# Screening of crystals of two elements for a target longitudinal speed of sound

Which of 10 crystals of two elements has a longitudinal speed of sound of 10.68 km/s within 0.10 km/s? Candidates are calculated one after the other with r2SCAN+D3(BJ) in GPAW 26.7.0.

The mean atomic mass of each candidate is already known and is listed below.

| candidate | mean atomic mass (u) |
|---|---|
| Li3As (Fm-3m) | 23.94 |
| AgCl (rock salt) | 71.66 |
| Sr3Ca5 (I4/mmm) | 57.91 |
| Li2Te (antifluorite) | 47.16 |
| LiPb (CsCl type) | 107.07 |
| CaB6 (Pm-3m) | 14.99 |
| RbCl (rock salt) | 60.46 |
| TiSe2 (Pa-3) | 68.60 |
| CdSe (NiAs type) | 95.69 |
| KCl (rock salt) | 37.27 |

Among crystals of two elements, a higher mean atomic mass has mostly been found together with a lower longitudinal speed of sound in earlier results. This trend is used to select candidates.

The first candidate is Li2Te. Its longitudinal speed of sound comes out as 4.00 km/s. Since the value is below the target, CaB6 is chosen next for its lower mean atomic mass of 14.99 u. It yields 10.65 km/s. This is the required crystal. The search is complete after two runs.